We calculate the Fermi velocity of 8 crystals of space group Pmmm one after the other with LAK in VASP, until a value lies within 0.1 ×10⁵ m/s of 5.1 ×10⁵ m/s. All calculations used structures relaxed beforehand with r2SCAN. Known values of mean atomic mass for all candidates:

| candidate | mean atomic mass (u) |
|---|---|
| AlCuAgPt | 98.4 |
| ZrTiSi2 | 48.8 |
| NbAlCuRu | 71.1 |
| ZrHfSi2 | 81.5 |
| Nb2AlCu | 69.1 |
| ZrTaSi2 | 82.1 |
| ZrNbSi2 | 60.1 |
| InCuAgIr | 119.6 |

Among crystals of space group Pmmm, a higher mean atomic mass has mostly gone with a higher Fermi velocity in earlier results, and the search uses this as a guide.

1. First, ZrTaSi2 is calculated. Its Fermi velocity is 6.3 ×10⁵ m/s.
2. To bring the value down, ZrNbSi2 is chosen for its lower mean atomic mass of 60.1 u. It yields 5.7 ×10⁵ m/s.
3. Too high. Next is ZrTiSi2, whose mean atomic mass is lower at 48.8 u. Result: 5.1 ×10⁵ m/s.

This is the crystal the search was looking for.